Density of Al5Ir (R-3c) as a function of biaxial strain in the (0001) plane

PBEsol calculations in VASP locate the biaxial strain in the (0001) plane that gives Al5Ir (R-3c) a density of 6.116 g/cm³, within 0.009 g/cm³. We can run calculations only at -1.6, -0.8, 0, +0.8 and +1.6 %.

Starting at 0 %, the result is 6.065 g/cm³. The current result is too low, and stretching a crystal usually lowers its density. The search therefore tries −0.8 % next and obtains 6.111 g/cm³. That meets the target of 6.116 g/cm³ within the tolerance, and the search stops.